At which biaxial strain in the (0001) plane does the maximum zone-centre phonon frequency without LO shift of ScInN2 (R-3m) reach 562.3 cm⁻¹, within 2.0 cm⁻¹? I answer this with PBEsol calculations in VASP. Calculations can be run at -1.6, -0.8, 0, +0.8 and +1.6 %, but not at values in between or beyond these.

The run at 0 % comes first and gives 580.4 cm⁻¹. Since the result is too high and one point does not show the direction, I add a run at -0.8 %. It yields 590.1 cm⁻¹. A linear estimate from the last two runs puts the target near +1.49 %, so I run at +1.6 %, the closest setting available. It gives 561.1 cm⁻¹. The value is within the tolerance, which completes the search in three runs.

I collect all of the runs in the following table, in the order in which they were made.

```
strain (%)  max. phonon at Γ, no LO shift (cm⁻¹)
0                                          580.4
-0.8                                       590.1
1.6                                        561.1
```